Using TASK in VASP, we went through 13 crystals of space group R-3m one candidate at a time, looking for one with a minimum direct gap of 1.492 eV, within 0.100 eV. The geometries used throughout were relaxed beforehand with r2SCAN, a different method from the one used for the properties.

We start from the mean atomic mass, known in advance for all candidates:

| candidate | mean atomic mass (u) |
|---|---|
| AlAgO2 | 42 |
| RbIrS2 | 85 |
| CdHgO2 | 86 |
| CaHgO2 | 68 |
| Zr3Ge3N8 | 43 |
| BAs | 43 |
| Ba2CuO2F | 65 |
| MgO | 20 |
| Al4C3 | 21 |
| MgHgO2 | 64 |
| CsIrS2 | 97 |
| CdCN2 | 38 |
| BP | 21 |

Earlier work on crystals of space group R-3m shows that their mean atomic mass and minimum direct gap mostly move in opposite directions: a higher mean atomic mass tends to mean a smaller minimum direct gap. This informs our choice.

We begin with MgHgO2, whose minimum direct gap comes out at 3.330 eV.

Since the value is too high, the next candidate should have a higher mean atomic mass. We chose CdHgO2, with 86 u, and found 1.412 eV.

This is within the tolerance of the target value, so this crystal is the one we were looking for, found after two runs.